**Searching among crystals of three elements for a given effective electron mass**

Among 13 crystals of three elements, we seek one whose effective electron mass is 0.485 mₑ, to within 0.040 mₑ. Each candidate is calculated in turn with PBEsol, using GPAW with local orbitals.

We begin from the values of minimum direct gap found in earlier calculations, which are given for each candidate in the table.

```
candidate         minimum direct gap (eV)
ZrSnSe4 (I-4)                       1.000
ScAl2F9 (P4/mmm)                    6.033
TiSiC2 (P-4m2)                      0.363
ZnCd2Se3 (I-4m2)                    0.645
Si3SnO8 (P3)                        3.510
MgZnSe2 (R-3m)                      0.596
BaTeSe (Cc)                         0.405
AgBiTe2 (R3m)                       0.666
MgZn2Se3 (I-4m2)                    1.558
AlNO4 (P2_1)                        5.625
Si3GeO8 (C2/m)                      3.498
InCuCl4 (R-3m)                      0.830
VCu3S4 (P-43m)                      1.385
```

Among crystals of three elements, a larger minimum direct gap has mostly gone together with a larger effective electron mass in earlier results. We use this tendency to choose among the candidates. For AlNO4, the first candidate, the effective electron mass is found to be 0.613 mₑ. The value lies above the target, which points to a crystal with a smaller minimum direct gap. For Si3SnO8, with 3.510 eV, the result is 1.093 mₑ. The rule of thumb fails for Si3SnO8, whose result lies further from the target. Other factors besides the minimum direct gap must play a part. We continue the search. As the result is too high, we proceed to InCuCl4, whose minimum direct gap of 0.830 eV is smaller. The calculation gives 0.648 mₑ. The result exceeds the target. We therefore turn to TiSiC2, whose minimum direct gap is smaller at 0.363 eV, and obtain 0.508 mₑ. The result matches the target of 0.485 mₑ within the tolerance, so this is the crystal we were looking for.